**Exercise: searching crystals of space group R-3m for a wanted volume per atom**

This example searches among 12 crystals of space group R-3m. The goal is a volume per atom of 12.8 Å³, within 0.6 Å³. Each run calculates one candidate with PBE in CP2K.

The mean atomic mass of each candidate is already known. It is listed below.

\begin{tabular}{lr}
\hline
candidate & mean atomic mass (u) \\
\hline
SrZrAs2 & 82.17 \\
Hf5SiN8 & 73.76 \\
TiGeN2 & 37.13 \\
InCuF4 & 42.39 \\
YScAl2N4 & 30.48 \\
TiCuO2 & 35.85 \\
Al4CoRu & 44.66 \\
Pb4TeSe3 & 149.16 \\
In2CO & 64.41 \\
Ru3W & 121.76 \\
CoRuSi4 & 45.39 \\
CoPtSi4 & 61.06 \\
\hline
\end{tabular}

Among crystals of space group R-3m, a higher mean atomic mass mostly goes with a larger volume per atom. This is known from earlier results, and it guides our choice.

The search begins with YScAl2N4, which gives 10.8 Å³.

The value is below the target. The next candidate should have a higher mean atomic mass. We take Al4CoRu, whose mean atomic mass is 44.66 u. The result is 16.0 Å³.

The last two results define a straight line. On it, the target falls at a mean atomic mass of about 35.93 u. TiCuO2 comes closest, with 35.85 u, and gives 11.5 Å³.

A linear estimate from the last two results gives a mean atomic mass of about 38.40 u. Among the crystals left, TiGeN2 is nearest, at 37.13 u. There we get 11.2 Å³.

The value for TiGeN2 went away from the target. The mean atomic mass is clearly not the only factor. The search continues. We are too low. A crystal with a higher mean atomic mass should help. InCuF4 has 42.39 u and gives 13.1 Å³.

So this is the crystal we wanted. The search took five runs.